## A target density among crystals that contain tantalum

The search covers 12 crystals that contain tantalum. The target is a density of 8.8 g/cm³ with a tolerance of 0.2 g/cm³, and each candidate is calculated singly with PBE in the unnamed code.

The candidates and their known mean atomic masses are listed below.

```
candidate           mean atomic mass (u)
TaCuTe2 (P6_3mc)                   124.9
Ta2SN4 (Cm)                         64.3
TaF (P6/mmm)                       100.0
TaTe2H (I4mm)                      109.3
Ta2Mo (rutile)                     152.6
HfTa (P6_3/mmc)                    179.7
Ta3N (R-3m)                        139.2
Ta2Sn3 (P4/mbm)                    143.6
CaTa3AlSi3O16 (P1)                  39.6
TaNb2N3 (R-3m)                      68.1
LiTaBe2N3 (P4/mmm)                  35.4
Ta3Si2 (P-3m1)                     119.8
```

Among crystals that contain tantalum, the mean atomic mass and the density mostly rise together, according to earlier results. The search uses this relation. The search starts with LiTaBe2N3, which gives 5.8 g/cm³. Since the result is too low, a candidate with a higher mean atomic mass is chosen. TaNb2N3 has a mean atomic mass of 68.1 u and gives 7.1 g/cm³. A linear estimate from the last two results places the target near a mean atomic mass of 110.9 u. The closest remaining candidate is TaTe2H, at 109.3 u. Its result is 8.7 g/cm³. With this result the sought crystal is found. The search is complete.